At which pressure does the band gap of MgZn3Se2S2 (P3m1) reach 2.90 eV, within 0.03 eV? Calculations with HSE06@PBE in GPAW answer this. Structure relaxation was done separately, with PBEsol. The available settings are 0, 2, 4 and 8 GPa. Runs at other settings are not possible.

Starting at 0 GPa, the result is 2.85 eV. The first run used an end of the available range and gave a value below the target. Only settings on one side remain, so 2 GPa is run next. It gives 2.99 eV. The search ends without a match: the results for 0 GPa and 2 GPa, adjacent settings, lie on either side of 2.90 eV, yet both miss the tolerance. 0 GPa comes closest, giving 2.85 eV. Interpolating linearly between them gives about 0.7 GPa.